We sought the biaxial strain in the (001) plane at which the band gap of Ga5InN6 (Cm) reaches 1.153 eV within 0.010 eV, using PBE calculations in VASP 6.6.1. Calculations are available only at the following settings: -2, -1, 0, +1 and +2 %.

The search started at 0 % with a result of 1.089 eV. The result is too low. Because one run does not reveal the trend, a further calculation at -1 % was carried out, giving 1.124 eV. The straight line through the last two points meets the target at roughly -1.8 %. We therefore ran -2 %, the nearest available setting, and obtained 1.153 eV. With the target of 1.153 eV reproduced within the tolerance, the search is complete.